Suppose we need the maximum zone-centre phonon frequency without LO shift of SiC (P3m1) to be 946.9 cm⁻¹, within 5.0 cm⁻¹. We find the biaxial strain in the (11-20) plane that achieves this by calculating with BEEF-vdW in VASP at one setting after another. The calculations can only be run at the following settings: -1.5, 0, +1.5 and +3 %.

At 0 %, the starting point, the calculation yields 913.9 cm⁻¹. This is too low, and a single run does not tell us which way to go. So we make a second run, at +3 %, which gives 850.5 cm⁻¹.

Assuming the result changes linearly through the last two runs, the target lies at about -1.6 %. Using the nearest possible setting, -1.5 %, we obtain 945.3 cm⁻¹. That is close enough to the target of 946.9 cm⁻¹, and no further runs were needed. In total the search took three runs.